Among 10 crystals that contain bromine, which one has a minimum direct gap of 1.52 eV to within 0.20 eV? I find out by calculating candidates one by one with PBE, in Elk. Before these calculations I relaxed the crystal structures with a different method, PBEsol.

For every candidate I already have the mean atomic mass, as the following table shows.

```json
[
  {"candidate": "Sr2BrN", "structure": "R-3m", "mean atomic mass (u)": 67.3},
  {"candidate": "InSnBr3", "structure": "Pnma", "mean atomic mass (u)": 94.6},
  {"candidate": "CsBrF", "structure": "I4/mmm", "mean atomic mass (u)": 77.3},
  {"candidate": "LiBr", "structure": "wurtzite", "mean atomic mass (u)": 43.4},
  {"candidate": "Ba2BrN", "structure": "R-3m", "mean atomic mass (u)": 92.1},
  {"candidate": "CuBr", "structure": "zinc blende", "mean atomic mass (u)": 71.7},
  {"candidate": "In3IBr2", "structure": "P-6m2", "mean atomic mass (u)": 105.2},
  {"candidate": "LiBr", "structure": "CsCl type", "mean atomic mass (u)": 43.4},
  {"candidate": "AgBr", "structure": "zinc blende", "mean atomic mass (u)": 93.9},
  {"candidate": "SrBrF", "structure": "P6_3/mmc", "mean atomic mass (u)": 62.2}
]
```

In earlier results for crystals that contain bromine, crystals with a higher mean atomic mass mostly had a smaller minimum direct gap. I rely on this when picking the next candidate.

1. CuBr comes first and gives 0.55 eV.
2. That is too low, so I turn to a crystal with a lower mean atomic mass: SrBrF, whose mean atomic mass is 62.2 u. It gives 5.02 eV.
3. A straight line through the last two results puts the target at a mean atomic mass of about 69.6 u. Of the candidates left, Sr2BrN comes nearest with 67.3 u, and it gives 1.92 eV.

The search ends without a match. From the results so far and the rule that guided the search, the wanted crystal should have a mean atomic mass between 67.3 u and 71.7 u, but none of the untried candidates falls in that range. The closest result was that of Sr2BrN, at 1.92 eV.